The mean nearest-neighbour distance of TiSi3O8 (P3m1) is to be brought to 1.90 Å, within 0.01 Å, by adjusting the share of Si replaced by Sn. All runs use PBE+U in SIESTA 5.4.2. Results can be obtained at 0, 33.3, 66.7 and 100 %. Intermediate or additional settings are not available.

The search begins at 33.3 %, which gives 1.69 Å. Being too low, the result calls for a second run to establish the direction. At 100 %, the value is 1.90 Å. This lies within the tolerance, and the search ends here.